At which pressure does the mean nearest-neighbour distance of YSb (rock salt) reach 3.030 Å, within 0.003 Å? We answer this with PBE calculations in GPAW. Calculations are available only at 0, 1.5, 3 and 4.5 GPa.

The run at 0 GPa returns 3.099 Å. Because pressure usually brings the atoms closer together, a value that is too high points to 3 GPa. It gives 3.052 Å. A linear estimate from the last two runs points to about 4.4 GPa. We run the nearest setting, 4.5 GPa, and obtain 3.032 Å. With this result within tolerance, the search for 3.030 Å ends.